**Finding a crystal with a given mean nearest-neighbour distance among crystals of four elements**

We have 10 crystals of four elements. We want one with a mean nearest-neighbour distance of 2.6631 Å, give or take 0.0300 Å. Each candidate is calculated separately with r2SCAN in the unnamed code. Each candidate comes with a known mean atomic mass. The table shows these values.

```
candidate    structure  mean atomic mass (u)
Cu2HgGeS4        I-42m                 66.07
CdPbSeS           Pmm2                107.66
HfTiPb2O6         I4mm                 73.68
HfTi2WSi4           Pm                 71.30
Al2Ga2InSb5        R3m                 91.70
BaSrAsCl        P4/mmm                 83.83
Zn4SiGeO8          I-4                 35.02
GaB2Sb2As         P3m1                 68.30
HfTiWC3           P3m1                 74.37
BaSrZr2O6        Fm-3m                 50.34
```

For crystals of four elements, a higher mean atomic mass mostly goes with a larger mean nearest-neighbour distance. That is what earlier results show. So it guides which candidate we pick.

First up is HfTiWC3, which gives 2.2018 Å. That is too low. So we want a crystal whose mean atomic mass is higher. We take Al2Ga2InSb5, with a mean atomic mass of 91.70 u. It gives 2.6770 Å. That is close enough to the target. This crystal is the one, and it took two runs to find.